For Ca2AuBrO2 (R-3m), we are looking for the biaxial strain in the (0001) plane that gives an electronic permittivity of 4.09 within 0.01. Each run is an r2SCAN calculation in the unnamed code. We can carry out the calculations at -4.5, -3, -1.5 and 0 %, and at no other settings.

First up is the run at 0 %, which gives 4.03. A value that is too low from the very end of the range narrows things down to one side. Our next run therefore used -1.5 %, and it returned 4.10. That is within the tolerance, so the search ends here after two runs.